Films with (001) faces that contain selenium: screening by work function

Using r2SCAN in the unnamed code, candidates from 9 films with (001) faces that contain selenium are calculated one after the other until one has a work function within 0.060 eV of 5.380 eV. From earlier runs, the mean nearest-neighbour distance of each candidate is as follows.

| candidate | crystal structure | film | mean nearest-neighbour distance (Å) |
|---|---|---|---|
| IrSnSe(001) | P2_1/c | 8.9 Å | 2.479 |
| CuPSe(001) | Pnma | 8.0 Å | 2.204 |
| CsSeO4(001) | I4_1/amd | 3.6 Å | 1.938 |
| TiSe(001) | Pnma | 15.7 Å | 2.537 |
| Ni3Se4(001) | C2/m | 5.3 Å | 2.224 |
| PdSe2(001) | Pa-3 | 12.7 Å | 2.451 |
| ThBiSe(001) | P4/nmm | 8.7 Å | 3.172 |
| NbPSe(001) | Immm | 12.4 Å | 2.536 |
| Ta4InTe4Se4(001) | F-43m | 5.6 Å | 2.619 |

Earlier results for films with (001) faces that contain selenium show that those with a larger mean nearest-neighbour distance mostly have a smaller work function. This guides the choice among the candidates.

A first calculation on Ta4InTe4Se4(001) returns 4.683 eV. Since this falls short, a candidate with a smaller mean nearest-neighbour distance is chosen: PdSe2(001) (2.451 Å), which returns 5.007 eV. The two most recent results, joined by a straight line, point to a mean nearest-neighbour distance of roughly 2.258 Å. Ni3Se4(001), with 2.224 Å, is the nearest remaining candidate, and its calculation gave 5.411 eV. The search ends with Ni3Se4(001), which gives 5.411 eV, close enough to 5.380 eV.